**A target surface energy among films that contain zinc**

A surface energy of 0.305 J/m², within 0.070 J/m², is the target for a search among 13 films that contain zinc. Each candidate is calculated in turn with SevenNet-l3i5+D3(BJ) in SevenNet. Listed below is the mean nearest-neighbour distance of every candidate, as known from earlier calculations.

| candidate | crystal structure | film | mean nearest-neighbour distance (Å) |
|---|---|---|---|
| ZnCd3Te4(010) | Cm | 4.5 Å | 2.6905 |
| ZnSiN2(11-20) | R3m | 7.6 Å | 1.7680 |
| ZnGeN2(010) | Pna2_1 | 16.0 Å | 1.8863 |
| ZnCdTe2(11-20) | R3m | 8.9 Å | 2.6629 |
| ScZnInO4(11-20) | R3m | 6.9 Å | 1.9912 |
| Zn5TeSe2S2(100) | I-4m2 | 4.0 Å | 2.3458 |
| MgZnO2(11-20) | R-3m | 9.0 Å | 2.0497 |
| ZnO(10-10) | wurtzite | 5.7 Å | 1.8996 |
| Zn4Se3S(11-20) | R3m | 9.8 Å | 2.3771 |
| NaZnP(100) | P4/nmm | 10.0 Å | 2.5816 |
| ZrZnO3(11-20) | R3c | 10.6 Å | 1.9878 |
| Zn3CdO4(11-20) | P3m1 | 6.7 Å | 1.9577 |
| MgZnF4(100) | Cmmm | 13.4 Å | 1.9890 |

For films that contain zinc, earlier results indicate that the surface energy is mostly lower where the mean nearest-neighbour distance is larger. Candidates are chosen accordingly. A value of 1.551 J/m² is calculated for the first candidate, ZnSiN2(11-20). A larger mean nearest-neighbour distance is sought because the last value is too high. The candidate Zn4Se3S(11-20) (2.3771 Å) is taken and gives 0.618 J/m². From a straight line through the two most recent points, a mean nearest-neighbour distance of about 2.5814 Å is expected to meet the target. Among those left, NaZnP(100) (2.5816 Å) is nearest, and its result is 0.737 J/m². Contrary to the rule of thumb, the value for NaZnP(100) lies further from the target. The mean nearest-neighbour distance is therefore not the only factor, and the search goes on. As the last value lies above the target, ZnCd3Te4(010), with a larger mean nearest-neighbour distance of 2.6905 Å, follows. It yields 0.293 J/m². This result is close enough to 0.305 J/m², and the crystal is taken as the one sought. In total, four runs were made.